Of 13 crystals that contain zinc, one was sought with a band gap of 2.19 eV, within 0.10 eV. The band gap was calculated candidate by candidate, using GLLB-SC in GPAW. The crystal structures had been relaxed with PBEsol before these calculations. Candidates, with their mean atomic mass already known:

| candidate | mean atomic mass (u) |
|---|---|
| ZnCdHgS3 (P3m1) | 79.09 |
| MgZn3Te4 (I-42m) | 91.36 |
| MgZn3S4 (P3m1) | 43.59 |
| ZrZnAl2N4 (Pm) | 33.32 |
| Zn2Cd2Se3S (Fmm2) | 78.07 |
| ZnCdSe2 (R3m) | 83.93 |
| ZnWO4 (P2/c) | 52.20 |
| Zn5PbTe5Se (P3m1) | 104.26 |
| ZnO (wurtzite) | 40.69 |
| Mg2Zn3PbTe6 (P3m1) | 101.46 |
| ZnCd3S4 (Cm) | 66.36 |
| Sr3CaZn2N4 (Amm2) | 48.97 |
| Zn4SeS3 (P-43m) | 54.58 |

The next candidate was chosen using earlier results for crystals that contain zinc, in which a higher mean atomic mass mostly came with a smaller band gap. Run 1 was on ZnCdSe2. The band gap came to 1.57 eV. Result too low. Moved to a lower mean atomic mass with ZnCd3S4 (66.36 u): 2.61 eV. Linear estimate from the last two results: target at a mean atomic mass of about 73.46 u. Closest remaining candidate was Zn2Cd2Se3S (78.07 u). Result: 1.91 eV. The search ended without a match. The results so far and the rule guiding the search indicated that the wanted crystal should have a mean atomic mass between 66.36 u and 78.07 u, but none of the untried candidates fell in that range. The closest result was that of Zn2Cd2Se3S, at 1.91 eV.